### A search over pressure for a chosen volume per atom of BeSe (zinc blende)

To find the pressure at which BeSe (zinc blende) had a volume per atom of 16.301 Å³, within 0.100 Å³, a series of r2SCAN calculations was run in VASP. Runs were possible at 0, 5, 10 and 20 GPa and at no intermediate or further settings.

At 0 GPa, the first run gave 17.240 Å³. Because pressure lowers the volume per atom, and the value obtained so far was too high, the appropriate next setting was 5 GPa. It gave 16.302 Å³. This was within the tolerance, and the search ended there.